The pressure needed for a chosen volume per atom in InSb3Se2O4 (Amm2)

The question is at which pressure the volume per atom of InSb3Se2O4 (Amm2) reaches 15.8 Å³, within 0.1 Å³. We answer it with PBEsol calculations in VASP. The available runs are at 0, 4, 8 and 16 GPa only.

The first run, at 0 GPa, gives 16.6 Å³. The value so far is too high. Since pressure lowers the volume per atom, the next setting to try is 4 GPa, and it gives 15.8 Å³. This is close enough to 15.8 Å³, within the tolerance. The search ends after two runs.